To find out which share of K replaced by Rb brought the band gap of K2SeBr3Cl3 (R-3m) to 1.902 eV (within 0.004 eV), I did a series of calculations in SIESTA with PBE+D3. The geometries came from an earlier relaxation with r2SCAN+D3(BJ). The calculations could only be run at 0, 25, 50, 75 and 100 %.

My first run was at 75 %. It gave 1.890 eV. The result fell short of the target, and I did not yet know which way to go, so I ran 25 % next to find out. It gave 1.817 eV. The last step had gone the wrong way, so the next run was at 100 %, on the other side. It gave 1.901 eV. The result was within the tolerance, which ended the search after three runs.